This entry determines, by calculations with HSE03 in the unnamed plane-wave code, the share of Cu replaced by Ag that brings the lattice parameter c of CuCSN (R3m) to 16.72 Å within 0.05 Å. Only the settings 0, 33.3, 66.7 and 100 % may be used for the runs.

The initial run is made at 100 % and gives 17.38 Å. At the extreme setting used first, the value was too high. This leaves only the settings on one side to be tried. The run at 66.7 % gives 17.01 Å. Drawing a straight line through the two latest results gives roughly 41 %. The run is made at 33.3 %, the nearest available, and returns 16.70 Å. This falls within the tolerance of the target, so the search ends.